We search 9 tungsten vacancies for a defect formation energy of 3.5 eV within 0.1 eV, computing one candidate at a time with r2SCAN+rVV10 in VASP. Previous calculations supply the outward shift of the neighbours of all candidates, listed below.

| candidate | crystal structure | defect | mean outward shift of neighbours (Å) |
|---|---|---|---|
| NbW2SnS8 | P-6m2 | W vacancy, cell of 35 atoms | 0.09 |
| W2TeSe3 | P3m1 | W vacancy (site 3 of 4), cell of 35 atoms | −0.04 |
| WTeS | P-6m2 | W vacancy (next to 6 S), cell of 35 atoms | 0.20 |
| NbW2MoSe8 | Pmm2 | W vacancy (site 2 of 2), cell of 23 atoms | 0.01 |
| NbW3Se8 | Pmm2 | W vacancy (site 3 of 3), cell of 23 atoms | 0.05 |
| W2Te2SeS | P3m1 | W vacancy (next to 3 S and 3 Se), cell of 23 atoms | 0.05 |
| W4TeSe7 | P3m1 | W vacancy (site 3 of 4), cell of 35 atoms | 0.03 |
| WSeS | P-6m2 | W vacancy (next to 6 Se), cell of 23 atoms | −0.02 |
| WTe2 | P6_3/mmc | W vacancy, cell of 23 atoms | −0.04 |

Earlier results for tungsten vacancies show that a larger outward shift of the neighbours mostly goes with a higher defect formation energy. We use this to choose the next candidate.

First you compute the W vacancy in WTeS and get 5.0 eV.

The value is too high. Next is the W vacancy in NbW2SnS8, whose outward shift of the neighbours of 0.09 Å is smaller, and the result is 5.2 eV.

The rule of thumb fails for the W vacancy in NbW2SnS8, whose result lies further from the target. Other factors besides the outward shift of the neighbours matter, and the search continues. Since the value exceeds the target, the W vacancy in W2TeSe3 comes next, with a smaller outward shift of the neighbours of −0.04 Å. It gives 3.5 eV.

That matches the target of 3.5 eV, and the search ends after three runs.